The target for Al2GaInO6 (R3) is a minimum direct gap of 3.381 eV, within 0.010 eV. The setting to find is the pressure, and PBE calculations in VASP are used for it. The available settings are 0, 2, 4 and 6 GPa, and no others.

Run one is at 0 GPa and yields 3.123 eV. Too low on the first run, at the edge of the range. Only one direction is left to search. With 4 GPa, the result is 3.298 eV. A linear estimate from the last two points puts the target near 5.9 GPa. We run the closest available setting, 6 GPa, and get 3.380 eV. That is within the tolerance, so the search stops here.